The aim is to locate the pressure for which Pd2Ru3Si3Ge2 (Cmmm) has a lattice parameter a of 4.204 Å, accurate to 0.002 Å, and unnamed-code calculations at the r2SCAN+D3(BJ) level serve this purpose. It should be kept in mind that the available settings are limited to 0, 1.5, 3 and 4.5 GPa.

At 0 GPa, the initial calculation yields 4.218 Å.

The result so far was too high, and since pressure usually shortens the lattice parameters, the next run used 3 GPa, which gave 4.201 Å.

Since the results at 0 GPa and 3 GPa bracket the target, 1.5 GPa, lying between them, is tried next and yields 4.209 Å.

The target of 4.204 Å falls between the results for 1.5 GPa and 3 GPa, two neighbouring settings, and since neither is within the tolerance, the search concluded without a match. The closest result is that of 3 GPa, at 4.201 Å, while a straight line between the two points meets the target at about 2.4 GPa.